Calculations with PBEsol in the unnamed code are used to find at which isotropic strain the volume per atom of HfS2 (CdI2 type) comes to 19.41 Å³, within 0.10 Å³. Calculations can be done at -3, -2.5, -2, -1.5, -1, -0.5, 0, +0.5, +1, +1.5, +2 and +2.5 % only.

The first run, at 0 %, gives 20.26 Å³. The current result is too high. It is known that a stretched lattice has more volume per atom. This points to -1 %, which gives 19.66 Å³. Drawing a straight line through the last two results gives about -1.42 %. At -1.5 %, the nearest setting, the result is 19.36 Å³. The target is met within the tolerance, and the search is complete.